The question is at which strain along [010] under uniaxial stress the band gap of Ba2TaBiO6 (C2/m) reaches 4.31 eV, within 0.02 eV. Calculations with GLLB-SC in GPAW answer it. The structures used here come from an earlier relaxation with HSE06. Runs are available only at -4.5, -3, -1.5 and 0 %.

The search starts at −4.5 %. The result is 3.94 eV. The starting setting was the most extreme one available. Its value fell short of the target. Settings on the far side do not exist, so the search moved the other way. With −1.5 %, the value is 4.20 eV.

From a straight line through the last two runs, the target lies at about −0.2 %. At 0 %, the nearest setting, the result is 4.31 eV. The value 4.31 eV at 0 % lies within the tolerance. The target of 4.31 eV is reached.